Adjusting pressure to reach a specified lattice parameter b in MgZnCd2Te4 (Pm)

Target: a lattice parameter b of 4.3944 Å (tolerance 0.0090 Å) for MgZnCd2Te4 (Pm), to be reached by adjusting the pressure. Method PET-OMAD-S, code UPET. Runs are possible at 0, 1.5, 3, 4.5 and 6 GPa only.

At 4.5 GPa, the result is 4.3552 Å.

Pressure usually shortens the lattice parameters. With the value too low, 3 GPa is the next setting, and it yields 4.3958 Å.

This matches the target within tolerance. Two runs in total.